**Finding the strain along [001] under uniaxial stress that gives W2MoO9 (Cmmm) a chosen uniaxial stress**

At which strain along [001] under uniaxial stress does the uniaxial stress of W2MoO9 (Cmmm) reach 8.0 GPa, within 0.9 GPa? This section answers the question with PBE calculations in VASP 6.6.1. Keep in mind that the settings are fixed in advance. Only -1.6, -0.8, +0.8 and +1.6 % can be used.

A first calculation at -0.8 % yields -4.4 GPa.

To correct a value that is too low, we use the fact that more stretching needs more tensile stress. This leads to +1.6 %, and the run gives 7.8 GPa. This is within the tolerance, so the search ends after two runs.